The question is which of 15 crystals that contain selenium has a density of 4.55 g/cm³, within 0.20 g/cm³. Candidates were calculated one after another with r2SCAN using the unnamed plane-wave code.

Known values of mean atomic mass for the candidates are given in the table.

```
candidate       structure  mean atomic mass (u)
LaSe            rock salt                108.94
ZnTlAsSe              R3m                105.91
Mg5HgSe2S4             Cm                 50.69
CsKNa2Se2           P-4m2                 62.66
TiSe2            P4_2/mnm                 68.60
Mg6SeS5             P-62m                 32.09
AlAgSiSe4             I-4                 68.40
AlGaIn2Se6             R3                 80.02
LuSe            rock salt                126.97
Zn3CdSe4               Cm                 78.05
Mg5Hg2Te6Se          Imm2                 97.66
Sn2SeS             P4/mmm                 87.11
Mg3Cd3SeS5           P3m1                 54.12
MgZnCd6Hg2Se10         P1                 97.75
ZrHfSi2SeS           Imm2                 72.82
```

For crystals that contain selenium, earlier results indicate that the density is mostly higher where the mean atomic mass is higher. This was taken into account when the candidates were chosen. First, TiSe2 was calculated, yielding a density of 5.01 g/cm³. The target having been exceeded, CsKNa2Se2 was chosen for its lower mean atomic mass of 62.66 u. Its calculation gave 2.87 g/cm³. Drawing a straight line through the last two results gives a mean atomic mass of about 67.32 u. Calculation of AlAgSiSe4, the nearest remaining candidate at 68.40 u, yielded 4.59 g/cm³. This crystal is thus the one that was looked for, and no further candidates were calculated.